Searching crystals that contain bromine for a chosen volume per atom

Among 11 crystals that contain bromine, find one with a volume per atom of 39.81 Å³ to within 0.50 Å³. Each candidate needs its own r2SCAN calculation in VASP.

The table below gives the known mean atomic mass of each candidate.

<table>
<tr><th>candidate</th><th>structure</th><th>mean atomic mass (u)</th></tr>
<tr><td>Li2BrCl</td><td>P4/mmm</td><td>32</td></tr>
<tr><td>CsPbBr3</td><td>I4/mcm</td><td>116</td></tr>
<tr><td>NaBr</td><td>Cmcm</td><td>51</td></tr>
<tr><td>Na2ZnBr4</td><td>Pnma</td><td>62</td></tr>
<tr><td>CsTlBr3</td><td>Fm-3m</td><td>115</td></tr>
<tr><td>CsRbSiI5Br</td><td>Imm2</td><td>107</td></tr>
<tr><td>Rb2SeBr6</td><td>Fm-3m</td><td>81</td></tr>
<tr><td>CsRbPdBr5F</td><td>Imm2</td><td>83</td></tr>
<tr><td>Cs3ZnBr5</td><td>I4/mcm</td><td>96</td></tr>
<tr><td>Na2TaBr6</td><td>Fm-3m</td><td>78</td></tr>
<tr><td>K2TaBr6</td><td>Fm-3m</td><td>82</td></tr>
</table>

In crystals that contain bromine, mean atomic mass and volume per atom mostly move together. Those with a higher mean atomic mass tend to have a larger volume per atom. We choose with this in mind. First up is NaBr, with a result of 27.96 Å³. A higher mean atomic mass should bring the value up. So we try Cs3ZnBr5, at 96 u. The result is 39.59 Å³. That is the crystal we wanted. It took two runs.